Search among crystals that contain selenium for a target Fermi velocity

Target: a Fermi velocity of 7.9 ×10⁵ m/s (within 0.2 ×10⁵ m/s) among 11 crystals that contain selenium. Candidates are calculated one at a time with LDA using GPAW 26.7.0. Before these calculations, all structures had been relaxed with r2SCAN.

Candidates listed with their known mean atomic mass:

| candidate | structure | mean atomic mass (u) |
|---|---|---|
| GaAuSe2 | P-3m1 | 106.16 |
| ZnPbSeS | P4/mmm | 95.90 |
| AlAuSe2 | R3m | 95.47 |
| AuSbTeSe | R3m | 131.33 |
| ZnCuSe2 | R3m | 71.72 |
| CdPtTeSe | P4/mmm | 128.52 |
| CdSe | rock salt | 95.69 |
| CdSnSe2 | P4/mmm | 97.27 |
| ZnPtTeSe | P4/mmm | 116.76 |
| HgPtTeSe | P4/mmm | 150.56 |
| TlAuSe2 | I-4m2 | 139.82 |

Among crystals that contain selenium, a higher mean atomic mass has mostly gone with a higher Fermi velocity in earlier results. The choice of the next candidate relies on this, within crystals that contain selenium only.

First candidate: AlAuSe2, giving 3.3 ×10⁵ m/s. The result falls short of the target. Next is HgPtTeSe, whose mean atomic mass is higher at 150.56 u, and it gives 8.8 ×10⁵ m/s. A straight line through the last two results puts the target at a mean atomic mass of about 141.55 u. TlAuSe2 comes nearest among those left (139.82 u) and gives 4.0 ×10⁵ m/s. The search did not find the wanted crystal. Its mean atomic mass should fall between 139.82 u and 150.56 u, going by the rule followed and the results from three runs. No candidate left untried lies in that interval. The closest result was for HgPtTeSe, with 8.8 ×10⁵ m/s.